The goal is a minimum direct gap of 0.673 eV for ZnCd2Se3 (P3m1), with a tolerance of 0.002 eV, and the setting we vary is the biaxial strain in the (11-20) plane. Each run is a PBE calculation in CP2K. One thing to keep in mind: the structures were relaxed beforehand with a different method, PBEsol. Runs exist for -1.5, -0.75, 0, +0.75 and +1.5 %. Those are the only settings we can pick from.

The first run, at −0.75 %, gives 0.668 eV. That's under the target, and a single run doesn't show the direction. So we try −1.5 %, and that gives 0.674 eV. This result is within the tolerance, which ends the search. For exactly 0.673 eV, interpolation between the runs gives a setting of about −1.375 %.